**Screening crystals of space group Imm2 for a target minimum direct gap**

Which of 10 crystals of space group Imm2 has a minimum direct gap of 0.335 eV, to within 0.040 eV? The minimum direct gap is calculated with LDA in CP2K 2026.2, one candidate at a time.

The following table lists the formation energy of the candidates, as found in earlier calculations.

| candidate | formation energy (eV/atom) |
|---|---|
| Cd5TeSeS3 | -0.56 |
| Si3Ge2 | 0.01 |
| Al5SbAs2P2 | -0.46 |
| B5SbAs2P2 | -0.06 |
| Sc2AlIn2N5 | -1.18 |
| Al3SbP2 | -0.45 |
| MgCd2S3 | -0.93 |
| Ga5SbAs2P2 | -0.30 |
| AlGaInP3 | -0.41 |
| AlGaInSb3 | -0.14 |

Among crystals of space group Imm2, a higher formation energy has mostly gone with a smaller minimum direct gap in earlier results, and this guides which candidate to try.

We begin with MgCd2S3, and its minimum direct gap is found to be 1.503 eV. Since the value is too high, we choose B5SbAs2P2, with a higher formation energy of -0.06 eV/atom, and obtain 0.470 eV. To bring the value down, we move to Si3Ge2, whose formation energy of 0.01 eV/atom is higher. Its result is 0.358 eV. This crystal is therefore the one we wanted, found after three runs.